Exercise: find the share of P replaced by Sb for which the lattice parameter a of In2AsP (R3m) equals 4.399 Å to within 0.010 Å. We use PBEsol, as implemented in VASP. The allowed settings are 0, 25, 50, 75 and 100 %, and no others.

Step 1: run at 50 %. The value is 4.346 Å.

The value falls short of the target. We do not yet know the direction of change, so a second run is made at 100 %. The result is 4.460 Å.

We draw a straight line through the last two results. It meets the target near 73 %. We run at 75 %, the closest setting, and get 4.404 Å.

This is within the tolerance. The search ends here.